# Candidates among crystals of space group P-62m for a set density

PBE calculations in the unnamed code are run on 10 crystals of space group P-62m, one at a time, until one shows a density of 5.107 g/cm³ within 0.500 g/cm³.

The mean atomic mass of each candidate is known in advance and given below.

```
candidate  mean atomic mass (u)
Ta2SiO3                    73.0
Co2W                      100.6
CoW2                      142.2
ScSi2O3                    24.9
SrRe3                     161.6
ScAl2As3                   53.9
AlP5                       30.3
TiW2N3                     76.3
ZrO                        53.6
Mg                         24.3
```

The choice follows a trend from earlier results for crystals of space group P-62m: where the mean atomic mass is higher, the density is mostly higher as well.

We begin with Ta2SiO3. Its density comes out as 10.314 g/cm³. This is too high, so the next candidate has a lower mean atomic mass: AlP5, at 30.3 u. It gives 1.630 g/cm³. By a linear estimate, the target corresponds to a mean atomic mass of about 47.4 u. The next candidate is ZrO, nearest at 53.6 u, which gives 6.837 g/cm³. The search ends without a match. Based on the results so far and the rule guiding the search, the wanted crystal should have a mean atomic mass between 30.3 u and 53.6 u, but none of the untried candidates falls in that range. The closest result was that of ZrO, at 6.837 g/cm³.